### Finding a target minimum direct gap among crystals that contain germanium

Question: which of 10 crystals that contain germanium has a minimum direct gap of 0.6 eV, within 0.1 eV? The minimum direct gap is calculated with r2SCAN in VASP, one candidate at a time. Earlier calculations give the mean nearest-neighbour distance of each candidate:

```
candidate   structure  mean nearest-neighbour distance (Å)
SrGeTeO6         P312                                 1.98
Li2MgGeSe4      I-42m                                 2.44
SiGe9             R3m                                 2.44
GeSn3O8          P312                                 1.85
SiGeO4            I-4                                 1.64
Mg2CdGeO4          Cm                                 2.04
Zn2GeSnO6        C2/m                                 1.91
Si5Ge7           P3m1                                 2.40
Zn2SiGeN4        P2_1                                 1.84
Si4GeSnN8          Pm                                 1.76
```

Earlier results for crystals that contain germanium show a trend. Those with a larger mean nearest-neighbour distance mostly have a smaller minimum direct gap. This guides the choice.

1. First candidate: Zn2SiGeN4, giving 3.2 eV.
2. Since the result is too high, the next candidate has a larger mean nearest-neighbour distance. This is Si5Ge7, with 2.40 Å. Its result: 0.6 eV.

The result is within the tolerance. The search ends with this crystal.